Among 13 crystals that contain zirconium, one with a formation energy of −1.03 eV/atom, within 0.10 eV/atom, is wanted. Calculations with PBEsol in VASP treat one candidate at a time.

The following table gives the mean nearest-neighbour distance of the candidates. The values come from earlier calculations.

| candidate | mean nearest-neighbour distance (Å) |
|---|---|
| Li4Zr2SiGeO10 (P-4m2) | 1.837 |
| ZrTi2N3 (Immm) | 2.121 |
| ZrSiO4 (P321) | 1.757 |
| ZrTi3S4O4 (Cm) | 2.024 |
| ZrTiNi4Si4 (Cmmm) | 2.358 |
| SrZrCO (P3m1) | 2.153 |
| Zr3HfSe8 (C2/m) | 2.667 |
| ZrAlAu (Imma) | 2.778 |
| Zr4P4C (I4/mmm) | 2.440 |
| LuZrHf2 (P-6m2) | 3.126 |
| Zr2Ta2CN (P3m1) | 2.205 |
| Mg2ZrO4 (Imma) | 2.036 |
| ZrTiSn2O6 (R3m) | 2.005 |

Earlier work on crystals that contain zirconium shows a common tendency. Those with the larger mean nearest-neighbour distance mostly also have the higher formation energy. The next candidate is chosen with this in mind. The search starts with Mg2ZrO4. The result is −3.06 eV/atom. Too low a result points to a crystal with a larger mean nearest-neighbour distance. The choice is Zr3HfSe8, with 2.667 Å. It yields −1.09 eV/atom. This value is close enough to the target of −1.03 eV/atom. The search among the crystals ends here.